This section seeks the strain along [010] under uniaxial stress at which FeTe2 (Pnnm) attains a mean nearest-neighbour distance of 2.500 Å, to within 0.002 Å, using PBEsol as implemented in VASP. Calculations are available only at -2, -1, 0, +1 and +2 %, so the answer can be given only in terms of these settings.

At 0 %, the initial run produces 2.515 Å. It is established that stretching a crystal usually moves its atoms apart. As the value found up to this point is too high, the search continued at -2 %, where the calculation gave 2.485 Å. The last two runs, joined by a straight line, suggest that the target lies at about -1.0 %. The next run therefore uses -1 %, the nearest setting available, and gives 2.500 Å. Since this agrees with the target of 2.500 Å within the tolerance, no further runs are needed.